To identify which of 12 elemental crystals reaches a maximum zone-centre phonon frequency without LO shift of 317 cm⁻¹ within 8 cm⁻¹, the maximum zone-centre phonon frequency without LO shift is calculated candidate by candidate with EAM as implemented in LAMMPS 22 Jul 2025.

For each candidate, the mean nearest-neighbour distance obtained in earlier calculations is given in the table below.

```
candidate	structure	mean nearest-neighbour distance (Å)
Zr	P6/mmm	3.003
Ti	P6/mmm	2.725
Ru	hcp	2.652
Pb	hcp	3.489
Au	R-3m	2.879
Ag	P6/mmm	2.735
Cu	P6_3/mmc	2.550
Pd	hcp	2.739
Re	hcp	2.740
Au	P6_3/mmc	2.880
Co	hcp	2.495
Ta	P6/mmm	2.720
```

Among elemental crystals, a larger mean nearest-neighbour distance has been found in earlier results to go mostly with a lower maximum zone-centre phonon frequency without LO shift, and the selection was guided accordingly.

The search is begun with Au (R-3m), giving 111 cm⁻¹. The result lies below the target. Accordingly, Co, whose mean nearest-neighbour distance of 2.495 Å is smaller, is calculated next and gives 321 cm⁻¹. The target of 317 cm⁻¹ is reached within the tolerance, and the search was completed after two runs with this crystal.